Using MACE-MPA-0+D3(BJ) in MACE 0.3.16, we search for the share of S replaced by Se that gives WS2 (R3m) a density of 9.237 g/cm³, within 0.080 g/cm³. At settings other than 0, 16.7, 50, 83.3 and 100 %, no runs could be done.

The search begins at 83.3 %, and the result there is 9.013 g/cm³.

Because the value is too low and one run gives no direction, a second calculation is done at 50 %. The result is 8.496 g/cm³.

A linear estimate from the last two runs puts the target at about 98 %, so the next run is at 100 %, the nearest setting available. It gives 9.282 g/cm³.

This meets the target within the tolerance, which ended the search.